The aim is to identify, among 11 crystals of space group R-3m that contain nitrogen, a crystal with a minimum direct gap within 0.090 eV of 4.012 eV. The minimum direct gap is obtained with GLLB-SC in GPAW 26.7.0 for a single candidate at a time. Structural relaxation preceded these calculations and was carried out with PBE. The following table gives the mean atomic mass of every candidate, which is available beforehand:

```
candidate,mean atomic mass (u)
GaN,42
CaCN2,20
ScGaN2,36
Zr5SnN8,49
ScInN2,47
Si5GeN8,23
Ge5SnN8,42
ScAlN2,25
Hf5SnN8,80
Ti5SnN8,34
Hf3Si3N8,52
```

Among crystals of space group R-3m that contain nitrogen, a higher mean atomic mass has generally gone together with a smaller minimum direct gap in earlier results, and the search makes use of this.

Ti5SnN8 is calculated first and gives 2.081 eV.

As the result falls short of the target, the next candidate should have a lower mean atomic mass. CaCN2, with 20 u, gives 7.367 eV.

On a linear estimate from the two most recent results, the target corresponds to a mean atomic mass near 29 u. The closest remaining candidate is ScAlN2, at 25 u. Its result is 3.996 eV.

This value agrees with the target of 4.012 eV within the tolerance, so this crystal is the one sought.